### On the biaxial strain in the (100) plane required for a given mean nearest-neighbour distance of IrRu3 (Imm2)

This problem asks for the biaxial strain in the (100) plane that brings the mean nearest-neighbour distance of IrRu3 (Imm2) to 2.6597 Å, within 0.0030 Å. Each run is a PBE calculation in VASP 6.6.1. Runs are possible at -1.6, -0.8, 0, +0.8 and +1.6 %, and at no intermediate or other setting.

At 0 %, the first calculation yields 2.6686 Å. It is known that stretching a crystal usually moves its atoms apart. As the value so far is too high, the next setting lies on the side this indicates, and the run at -1.6 % gives 2.6351 Å. The straight line through the two most recent results meets the target at roughly -0.43 %. At -0.8 %, the nearest setting available, the result is 2.6527 Å. Since -0.8 % and 0 % are adjacent settings whose results enclose the target of 2.6597 Å, and neither lies within the tolerance, no suitable setting exists. The best available is -0.8 %, giving 2.6527 Å. A linear estimate between the two results puts the target at about -0.45 %.